## The hunt for a set minimum direct gap among crystals that contain nitrogen

Which of 13 crystals that contain nitrogen has a minimum direct gap of 2.82 eV, within 0.10 eV? Calculations with GLLB-SC in GPAW, one candidate at a time, can find out. These values rest on structures that had already been relaxed with a different method, PBEsol. For every candidate, the mean atomic mass is known in advance, as follows.

| candidate | structure | mean atomic mass (u) |
|---|---|---|
| Sr2IN | R-3m | 79 |
| ZnSiN2 | Pna2_1 | 30 |
| HfSi4GeN8 | I-4 | 34 |
| Si3C3N8 | Pm | 17 |
| Ba2BrN | R-3m | 92 |
| Y3GaN4 | Cmmm | 49 |
| Mg2SiGeN4 | P2_1 | 26 |
| SrC2S2N2 | C2/c | 29 |
| Ca2NCl | P-3m1 | 32 |
| NaNF6 | Fm-3m | 19 |
| YGa4InN6 | P3m1 | 47 |
| Si3Ge2SnN8 | C2/m | 33 |
| YAl2InN4 | Pmmm | 39 |

Guided by earlier results for crystals that contain nitrogen, the search relies on the finding that those with a higher mean atomic mass mostly show a smaller minimum direct gap.

1. First up is YGa4InN6, with a result of 1.68 eV.
2. Below the target, then. Next in line is SrC2S2N2, chosen for its lower mean atomic mass of 29 u, and it gives 6.17 eV.
3. The last two points suggest, along a straight line, a mean atomic mass near 42 u. Among those left, YAl2InN4 is closest at 39 u, and its result is 2.76 eV.

That matches the target of 2.82 eV, so this crystal is the one sought.